# Solution: choosing the biaxial strain in the (11-20) plane that gives GaAlN2 (P3m1) its wanted volume per atom

Sought is the biaxial strain in the (11-20) plane that brings the volume per atom of GaAlN2 (P3m1) to 10.97 Å³, to within 0.03 Å³, as calculated with PBEsol in VASP 6.6.1. At settings other than -1, 0, +1 and +2 %, no runs are possible.

To begin, 0 % is tried, giving 10.92 Å³. Known from physics: stretching a crystal usually gives it more volume. With the current value too low, the search moves to +2 % and obtains 11.23 Å³.

The target lies between the results at 0 % and +2 %, so +1 %, between the two, comes next and gives 11.07 Å³. As the target of 10.97 Å³ sits between the results of the neighbouring settings 0 % and +1 % and neither is within the tolerance, no setting fits. 0 % is the closer of the two, at 10.92 Å³. Drawing a straight line between the two results, the target would be met at about +0.3 %.

The table below collects every run from the steps above, in the order they were carried out.

| strain (%) | volume per atom (Å³) |
|---|---|
| 0 | 10.92 |
| 2 | 11.23 |
| 1 | 11.07 |